Calculations with PBEsol in GPAW were run to find the biaxial strain in the (001) plane that brings the mean nearest-neighbour distance of Si2Ge3Sn (C222) to 2.469 Å, within 0.002 Å. Calculations can only be run at -2, -1, 0, +1 and +2 %.

Starting at 0 %, the calculation yields 2.451 Å. So far the value is too low. Since stretching a crystal usually moves its atoms apart, the next setting lies on the side that corrects this, and +1 % gives 2.461 Å. A straight line through the last two runs reaches the target at about +1.8 %. The nearest available setting is +2 %, which gives 2.470 Å. This lies within the tolerance, and the search ends here.